Locating the biaxial strain in the (0001) plane at which ZnSiN2 (P3m1) reaches a target density

At which biaxial strain in the (0001) plane does the density of ZnSiN2 (P3m1) reach 4.63 g/cm³, within 0.01 g/cm³? This is answered with PET-OMat-S calculations in UPET 0.3.1. The available settings are limited to -0.75, 0, +0.75 and +1.5 %.

The first run, at 0 %, gives 4.68 g/cm³. The last result was too high. Given that stretching a crystal usually lowers its density, +0.75 % is chosen next. It yields 4.63 g/cm³. This is within tolerance. The search ends.